Among 9 crystals that contain zinc, the aim is one with a minimum direct gap of 0.4 eV, within 0.1 eV. Candidates are calculated one after another with PBEsol in VASP 6.6.1. The formation energy for each candidate, from earlier calculations:

| candidate | formation energy (eV/atom) |
|---|---|
| Mg3ZnS4 (P-43m) | −1.2522 |
| ZnGa2S4 (Cccm) | −0.4612 |
| Mg5ZnS6 (Cmmm) | −1.3272 |
| Zn3CdTe3Se (Pmm2) | −0.4411 |
| Mg2ZnCdSe4 (R-3m) | −0.8246 |
| Ca2ZnWO6 (I4/m) | −2.5193 |
| ZnBe2CdO4 (Pm) | −1.8923 |
| Zn2CdHgTe4 (Cm) | −0.3216 |
| ZnIn4CdO8 (F-43m) | −1.5547 |

Among crystals that contain zinc, a higher formation energy has mostly gone with a smaller minimum direct gap in earlier results. That guided the choice here.

Zn3CdTe3Se comes first. The calculation gives 0.9 eV. The value is too high, so a higher formation energy is needed. Zn2CdHgTe4, at −0.3216 eV/atom, gives 0.4 eV. That meets the target of 0.4 eV, and the search stops after two runs.